## Tuning the density of CeO2 (fluorite) by pressure

Using CP2K 2026.2 with rev-vdW-DF2, runs at several values of the pressure are made until the density of CeO2 (fluorite) is within 0.01 g/cm³ of 7.24 g/cm³. Runs are available only at the following settings: 0, 2, 4 and 6 GPa.

The first calculation is done at 0 GPa and comes out at 7.01 g/cm³. Going to 2 GPa is the natural next step, because the value is too low and pressure raises the density. The run at 2 GPa gives 7.09 g/cm³. From a straight line through the two latest results, the target should be reached at roughly 5.8 GPa. At 6 GPa, the nearest setting available, the result is 7.24 g/cm³. That is within the tolerance, so the search ends here.